Which of 8 crystals that contain germanium has a minimum direct gap of 2.5 eV, to within 0.2 eV? To answer this, the minimum direct gap is calculated for one candidate at a time, with TASK in GPAW. All structures had first been relaxed with PBEsol, and the calculations were then done on them.

The candidates, with their known mean atomic mass, are listed in the following table.

```
candidate	structure	mean atomic mass (u)
SiGe3	P3m1	61.5
Ge4Te2SeS	Pm	82.1
Ge2Bi2Te3Se2	Cm	122.7
SiGeO4	Cmmm	27.5
Ge3N4	P6_3/m	39.1
Si3Ge3N8	C2	29.6
TiGeO4	Cmmm	30.7
GeO2	P3_221	34.9
```

The choice is guided by earlier results for crystals that contain germanium, in which those with a higher mean atomic mass mostly have a smaller minimum direct gap. The search begins with SiGeO4, for which the calculation gives 4.8 eV. As the result lies above the target, the next choice is SiGe3, with a higher mean atomic mass of 61.5 u. It gives 0.8 eV. The last two results, taken on a straight line, point to a mean atomic mass of about 47.0 u. We therefore take Ge3N4, whose mean atomic mass of 39.1 u is nearest, and obtain 3.4 eV. This brings the search to a close after three runs. The target was 2.5 eV, and the results indicate that the wanted crystal should have a mean atomic mass between 39.1 u and 61.5 u. Since no untried candidate lies between these values, nothing further is computed. The best approach came from Ge3N4, at 3.4 eV.